Selecting one of the crystals that contain germanium by its effective hole mass

To find an effective hole mass of 0.636 mₑ, within 0.090 mₑ, among 11 crystals that contain germanium, I ran PBE calculations in GPAW for one candidate after another.

Listed here is the minimum direct gap of each candidate, as obtained in earlier calculations.

```json
[
  {"candidate": "HfGeSn2N4", "structure": "Cm", "minimum direct gap (eV)": 1.72},
  {"candidate": "ZnGeP2", "structure": "Pna2_1", "minimum direct gap (eV)": 1.07},
  {"candidate": "TiPtGe", "structure": "half-Heusler", "minimum direct gap (eV)": 1.72},
  {"candidate": "ZrHfGe2O8", "structure": "I-4m2", "minimum direct gap (eV)": 3.99},
  {"candidate": "Ge5SnN8", "structure": "F-43m", "minimum direct gap (eV)": 1.44},
  {"candidate": "ZnCdGe2O6", "structure": "R3", "minimum direct gap (eV)": 1.78},
  {"candidate": "CaSiGe2S5", "structure": "Cm", "minimum direct gap (eV)": 1.16},
  {"candidate": "SiGe3O8", "structure": "C2/m", "minimum direct gap (eV)": 1.81},
  {"candidate": "Si5Ge6Sn", "structure": "Cm", "minimum direct gap (eV)": 0.30},
  {"candidate": "HfGeO4", "structure": "Pnc2", "minimum direct gap (eV)": 2.92},
  {"candidate": "SiGeS4", "structure": "I-4", "minimum direct gap (eV)": 2.49}
]
```

Earlier results for crystals that contain germanium show that those with a larger minimum direct gap mostly also have a larger effective hole mass, and this is used to guide the choice of candidates.

The calculation for CaSiGe2S5, the first candidate, gives 0.453 mₑ. The value is too low. Moving to a larger minimum direct gap, the next candidate was HfGeSn2N4, with 1.72 eV, and it gave 0.584 mₑ. With this result, the crystal sought has been found, after two runs.